Matching a prescribed effective electron mass within a set of crystals of space group Pm-3m

Using Quantum ESPRESSO 7.5 with PBEsol, effective electron mass is calculated candidate by candidate to find which of 11 crystals of space group Pm-3m reaches 0.33 mₑ within 0.01 mₑ. The table below lists the band gap of each candidate, known from earlier calculations.

```
candidate,band gap (eV)
Sr3AsBr3,1.376
Na3LiH4,3.386
Cs3LiF4,4.294
K3SF,2.466
CsRb3I4,3.750
Rb3LiI4,3.225
RbK3H4,2.912
Cs3KF4,5.189
Li8Se3S,2.809
Li4H3Cl,3.883
Cs3NaF4,4.426
```

For crystals of space group Pm-3m, earlier results show that a larger band gap mostly goes with a larger effective electron mass. This trend guides the choice of the next candidate.

For Cs3NaF4, the first candidate, the calculated effective electron mass is 0.50 mₑ. Next is Li8Se3S, whose band gap of 2.809 eV is smaller. Its result is 0.37 mₑ. From a straight line through the two latest points, the target lies near a band gap of 2.311 eV. We calculate K3SF, at 2.466 eV, and obtain 0.33 mₑ. This identifies the crystal sought, which concludes the search.